We look among 11 crystals of space group P3m1 for one whose minimum direct gap is 1.578 eV, to within 0.030 eV. Each candidate is calculated separately with r2SCAN in VASP 6.6.1. Structure relaxation was done separately, with PBE+D3(BJ). The mean atomic mass of every candidate is already known:

| candidate | mean atomic mass (u) |
|---|---|
| TiPI | 69 |
| HfSnSeS3 | 79 |
| Mo2Te3Se | 109 |
| W4Te3Se5 | 126 |
| Al3Ga5Se8 | 66 |
| ZrHfSe3S | 90 |
| ScInO3 | 42 |
| In2SeS | 85 |
| ZrPtSe2S2 | 85 |
| HfPtSe2S2 | 99 |
| LiScS2 | 29 |

Earlier results on crystals of space group P3m1 link the two properties. Where the mean atomic mass is higher, the minimum direct gap is mostly smaller, and this guides which candidate to try. Starting with ZrPtSe2S2, we get a minimum direct gap of 0.808 eV. Too low, so we go to a lower mean atomic mass: LiScS2 (29 u), which gives 1.750 eV. The last two results, on a straight line, point to a mean atomic mass of about 39 u. ScInO3 is closest with 42 u and gives 1.594 eV. This crystal meets the condition, and the search ends here.